Strain along [111] under uniaxial stress required for a given volume per atom of LaAlO3 (cubic perovskite)

At which strain along [111] under uniaxial stress does the volume per atom of LaAlO3 (cubic perovskite) come to 10.713 Å³, within 0.010 Å³? Calculations with PBEsol, performed in GPAW 26.7.0, are used to answer this. Calculations are available only at the following settings: -4.5, -3, -1.5 and 0 %.

At 0 %, the initial run gives 10.807 Å³. With the result too high, the next setting is chosen on the side indicated by physics: stretching a crystal usually gives it more volume. The run at −1.5 % returns 10.711 Å³. This satisfies the tolerance, and the search is concluded.